### CsLiBr2 (P4/nmm): volume per atom against isotropic strain

We look for the isotropic strain that brings the volume per atom of CsLiBr2 (P4/nmm) to 37.14 Å³. A deviation of 0.30 Å³ is allowed. The method is r2SCAN, in the unnamed plane-wave code. The choice of setting is limited to -2.99, -0.35, 0 and +3.47 %.

The first run is at 0 %. It gives 33.44 Å³. So far the value is too low. Since a stretched lattice has more volume per atom, we move to +3.47 %. The result is 37.05 Å³. The value lies within the tolerance, so we stop.